I searched for the biaxial strain in the (100) plane at which the minimum direct gap of ZnAlInTe2S2 (C2) comes to 2.098 eV, with a tolerance of 0.007 eV, running B3LYP in PySCF. The structures were relaxed beforehand with r2SCAN, not with the method used for these values. The only settings I can do runs at are -1.6, -0.8, 0, +0.8 and +1.6 %.

First I tried +1.6 %. That gives 2.058 eV.

A run at one limit of the range gave a value that is too low. The search can only move inward from there. Next comes +0.8 %, with a result of 2.098 eV.

Since this is within the tolerance, I ended the search here.